### LuCrO3 (Pnma): pressure required for a target lattice parameter c

Calculations with PET-OMat-S+D3(BJ) in UPET 0.3.1 determine at which pressure the lattice parameter c of LuCrO3 (Pnma) reaches 5.1374 Å within 0.0060 Å. Computations were restricted to 0, 3, 6 and 9 GPa.

The first run, at 0 GPa, gives 5.1771 Å.

6 GPa is chosen next because the value is too high and pressure usually shortens the lattice parameters. It gives 5.1202 Å.

A straight line through the last two runs reaches the target at about 4.2 GPa. The nearest available setting, 3 GPa, gives 5.1477 Å.

The search ends without a match: 3 GPa and 6 GPa are adjacent settings whose results bracket 5.1374 Å, but both lie outside the tolerance. 3 GPa comes closest, at 5.1477 Å, and a straight line between the two results meets the target near 4.1 GPa.